Finding the pressure for a set volume per atom in RuO2 (rutile)

The task is to find the pressure that brings the volume per atom of RuO2 (rutile) to 10.225 Å³, within 0.010 Å³. Each run uses PET-OMAD-S in UPET. Runs are possible at 0, 1.5, 3 and 6 GPa only.

At 0 GPa, the first calculation gives 10.291 Å³. The current value is too high. It is known that pressure lowers the volume per atom. This points the search to 1.5 GPa, and the run there gives 10.232 Å³. This lies within the tolerance, so the search stops here.